The aim was to find which of 12 point defects in crystals that contain arsenic had a change in volume per atom of -0.62 %, within 0.10 %. The change in volume per atom was calculated for one candidate at a time with PET-OMat-S in UPET 0.3.1.

Earlier calculations had already given the distance to the site's neighbours for every candidate. These values are shown in the table.

| candidate | crystal structure | defect | mean distance to neighbours (Å) |
|---|---|---|---|
| Al3In3SbAs3P2 | P31m | Sn-doped, cell of 36 atoms | 2.70 |
| In4BSb3As2 | R3m | Pb-doped, cell of 30 atoms | 2.91 |
| Ga3SbAs2 | Imm2 | 25% S | 2.53 |
| TaSiAs | P4/nmm | Hf-doped, cell of 24 atoms | 2.74 |
| Ga2SbAs | P3m1 | 11.1% S | 2.58 |
| CdSnAs2 | P-4m2 | Bi-doped, cell of 32 atoms | 2.92 |
| Sr2AsF | P4/mmm | Se-doped, −3% biaxial strain in the (001) plane, cell of 32 atoms | 3.27 |
| ScMnAsO | P4/nmm | Hf-doped, cell of 32 atoms | 2.10 |
| InAs | zinc blende | 6.25% Si | 2.44 |
| AlTlAsP | P3m1 | 12.5% Sn | 2.76 |
| AlGaAsP | R3m | Si-doped, cell of 28 atoms | 2.37 |
| AlGa2As3 | Cm | Ge-doped, cell of 24 atoms | 2.52 |

For point defects in crystals that contain arsenic, earlier results indicated that the change in volume per atom was mostly larger when the distance to the site's neighbours was larger. Candidates were picked on that basis.

The search began with Hf-doped TaSiAs, which gave 1.02 %.

Too high. A smaller distance to the site's neighbours was sought, and Si-doped AlGaAsP, at 2.37 Å, gave -0.62 %.

This crystal met the target, so the search stopped here.